Screening of crystals with the cubic perovskite structure for lattice parameter a

Among 13 crystals with the cubic perovskite structure, a crystal is sought whose lattice parameter a equals 4.936 Å, within 0.080 Å. Each candidate is calculated in turn with MACE-MPA-0 in MACE. The mean atomic mass is already known for every candidate and is listed below.

| candidate | mean atomic mass (u) |
|---|---|
| RbPbBr3 | 106.5 |
| CsMnF3 | 49.0 |
| BaHfS3 | 82.4 |
| KNbO3 | 36.0 |
| RbMnF3 | 39.5 |
| MgSnO3 | 38.2 |
| KPbBr3 | 97.2 |
| MgTaO3 | 50.7 |
| RbHgBr3 | 105.2 |
| SiPbO3 | 56.7 |
| CsPbF3 | 79.4 |
| CsPbBr3 | 116.0 |
| SrZrO3 | 45.4 |

Earlier results for crystals with the cubic perovskite structure show that those with a higher mean atomic mass mostly have a larger lattice parameter a, and this guides the choice.

The search starts with RbHgBr3, whose lattice parameter a is found to be 5.668 Å. The value is above the target. Moving to a lower mean atomic mass, the search turns to CsPbF3 (79.4 u), which gives 4.909 Å. In total two runs were needed to find the crystal that was looked for.